**A target defect formation energy among hafnium vacancies**

The question is which of 8 hafnium vacancies reaches a defect formation energy of 10.1 eV, to within 0.5 eV. Each candidate is calculated separately with PBEsol, using GPAW. Earlier calculations give the outward shift of the neighbours of each candidate, as listed below.

```
candidate  crystal structure                                      defect  mean outward shift of neighbours (Å)
ZrHfO4                 P-4m2                Hf vacancy, cell of 23 atoms                                 0.068
ZrHfSe4                I-4m2                Hf vacancy, cell of 29 atoms                                 0.006
ScHf2C3                P-3m1                Hf vacancy, cell of 23 atoms                                 0.097
Hf4BC3                 Pm-3m  Hf vacancy (next to 6 C), cell of 31 atoms                                 0.098
ZrHf                 WC type                Hf vacancy, cell of 35 atoms                                -0.014
HfTaTe2S2                  –         Hf vacancy, sheet, cell of 35 atoms                                -0.112
ZrHf2TiO8              P-42m                Hf vacancy, cell of 23 atoms                                 0.235
HfSe2                      –         Hf vacancy, sheet, cell of 35 atoms                                -0.013
```

For hafnium vacancies, earlier results give a useful rule: when the outward shift of the neighbours is larger, the defect formation energy is mostly higher too. The choice below follows this rule. Candidate 1 is the Hf vacancy in ZrHf2TiO8, with a calculated defect formation energy of 16.8 eV. Too high. Following the rule of thumb, we pick the Hf vacancy in Hf4BC3, with a smaller outward shift of the neighbours of 0.098 Å. The result is 10.0 eV. This result is within the tolerance, so this is the crystal being sought.